The shear strain between [001] and [100] required for MnNiPdPt (Pmmm) to have a mean nearest-neighbour distance of 2.6274 Å, within a tolerance of 0.0030 Å, is found through a series of PBEsol calculations in Quantum ESPRESSO 7.5. Runs can be carried out at 0, +1.8, +3.6 and +5.4 %, and at no other setting.

The search begins at 0 %, where the result is 2.6334 Å. The value from the first run, made at the end of the available range, is too high. The search accordingly moves to the settings that remain on one side, beginning with +1.8 %, which gives 2.6191 Å. Between the neighbouring settings 0 % and +1.8 % the result passes the target of 2.6274 Å, yet neither value is within the tolerance. The best available approximation is 0 %, which gives 2.6334 Å. Linear interpolation places the target at roughly +0.8 %.